### A search among crystals that contain tellurium for a prescribed band gap

Which of 11 crystals that contain tellurium has a band gap of 1.0 eV, within 0.1 eV? The candidates are calculated one by one with PBE0 in VASP. Prior to these calculations, all structures were relaxed with LDA. Prior to the search, the mean atomic mass of each candidate is known. These values are given below.

```
candidate           mean atomic mass (u)
Mg3TeS2 (P3m1)                        44
Na2Cd3Te4 (P-43m)                     99
Bi4Sb4Te10SeS (P1)                   135
BaCuTeF (P4/nmm)                      87
Bi2Sb2Te5Se (P1)                     138
ZnCdTe2 (P-4m2)                      108
Cd4Te3S (Pmm2)                       108
HgTe (zinc blende)                   164
HgZnTe2 (R3m)                        130
Na2Zn3Te4 (P-43m)                     84
Na2Mg3Te4 (P-43m)                     70
```

The choice is guided by earlier results for crystals that contain tellurium, in which those with a higher mean atomic mass mostly have a smaller band gap.

The first candidate is ZnCdTe2, whose band gap comes out as 2.6 eV. This is too high, so a crystal with a higher mean atomic mass is taken next: HgTe, whose mean atomic mass is 164 u. It gives 0.0 eV. A straight line through the last two results puts the target at a mean atomic mass of about 142 u. Of the remaining candidates, Bi2Sb2Te5Se comes nearest (138 u), and it gives 1.0 eV. This crystal is the one looked for, and no further candidates need to be examined.